**The volume per atom of crystals of space group Cc and a search for a chosen value**

I tried to identify which of 11 crystals of space group Cc has a volume per atom matching 30.3 Å³ within 0.8 Å³. For this I ran PBE calculations in SIESTA 5.4.2, one candidate at a time.

The candidates and their known mean atomic mass are given in the following table.

| candidate | mean atomic mass (u) |
|---|---|
| GaIn2As3 | 87 |
| GeSn3 | 107 |
| InAgTeS | 96 |
| NbSbO5 | 42 |
| Ga3P2N | 48 |
| GeCO4 | 25 |
| GaIn2Sb3 | 111 |
| GaIn2P3 | 65 |
| GaIn2N3 | 57 |
| ScAl3N4 | 23 |
| ReMoO5 | 52 |

For crystals of space group Cc, earlier results suggest that the volume per atom is mostly larger when the mean atomic mass is higher. I used this rule to pick candidates.

I began the search with GaIn2N3 and obtained 14.8 Å³. Since the result was below the target, I moved to a higher mean atomic mass and tried GaIn2Sb3 (111 u), which gave 34.7 Å³. A straight line through the last two results puts the target at a mean atomic mass of about 99 u. Of the candidates left, InAgTeS (96 u) comes nearest, and it gave 30.4 Å³. This crystal is the one I was looking for, so the search ended there.